Target: a volume per atom of 13.52 Å³ for W3Si5Ge (Cm), give or take 0.01 Å³. The setting to find is the share of W replaced by Mo. Calculations are done with PET-OMAD-S in UPET 0.3.1. The available settings are 0, 33.3, 66.7 and 100 %. There are no runs at any other setting.

The first run is at 0 % and gives 13.63 Å³. Too high at an extreme setting means the search can only move one way. The next run uses 66.7 % and returns 13.56 Å³. Same direction, one step further: 100 %, with 13.53 Å³. This lies within the tolerance of the target, and the search is done.

Here are all the runs from above, in the order they were done.

\begin{tabular}{lr}
\hline
share replaced (\%) & volume per atom (Å³) \\
\hline
0 & 13.63 \\
66.7 & 13.56 \\
100 & 13.53 \\
\hline
\end{tabular}